Calculations with revTPSS in VASP 6.6.1 are run on 10 elemental crystals, one after the other, until one has a longitudinal speed of sound of 5.37 km/s within 0.20 km/s. The table below lists the mean nearest-neighbour distance of each candidate from earlier calculations.

\begin{tabular}{lrr}
\hline
candidate & structure & mean nearest-neighbour distance (Å) \\
\hline
Fe & bcc & 2.423 \\
Ni & fcc & 2.447 \\
W & bcc & 2.721 \\
Si & diamond & 2.355 \\
Cu & fcc & 2.511 \\
Ti & fcc & 2.882 \\
Pd & fcc & 2.742 \\
Sn & diamond & 2.835 \\
C & diamond & 1.542 \\
Mo & bcc & 2.724 \\
\hline
\end{tabular}

Earlier data on elemental crystals show a trend. A larger mean nearest-neighbour distance mostly comes with a lower longitudinal speed of sound.

1. A first calculation on Si gives 8.73 km/s.
2. The value is above the target, so we pick a larger mean nearest-neighbour distance. W has 2.721 Å and gives 5.32 km/s.

This crystal matches the target. No further candidates are needed.